Dependence of the density of HgSe (zinc blende) on pressure

This section determines the pressure at which the density of HgSe (zinc blende) reaches 8.529 g/cm³, within 0.050 g/cm³, using AM05 calculations in Quantum ESPRESSO. Runs can be carried out at 0, 2, 4, 6 and 8 GPa, and at no other setting.

A first calculation at 0 GPa yields 7.978 g/cm³. Physical reasoning fixes the next step. The present value is too low, and pressure raises the density, so the search continues with 2 GPa, giving 8.283 g/cm³. By a linear estimate through the last two points, the target lies at about 3.6 GPa. The next run therefore uses 4 GPa and gives 8.549 g/cm³. The setting 4 GPa satisfies the target, giving 8.549 g/cm³. In total, three runs were made.